We searched for the strain along [1-100] under uniaxial stress that brought the maximum zone-centre phonon frequency without LO shift of SrPtAs (P6_3/mmc) to 213.96 cm⁻¹, to within 0.60 cm⁻¹, using PET-OMat-S calculations in UPET. Only a fixed set of settings was available for the simulations: -3.6, -2.4, -1.2 and 0 %.

Starting at 0 %, the calculation returned 201.82 cm⁻¹.

An extreme setting opened the search and produced a value below the target. The next step therefore went the only way left, to -2.4 %, where the result was 209.51 cm⁻¹.

Fitting a straight line to the last two runs gave an estimate of about -3.8 %. The closest available setting was -3.6 %, and it yielded 214.33 cm⁻¹.

That settled it. The result lay within the tolerance, and three runs had been enough.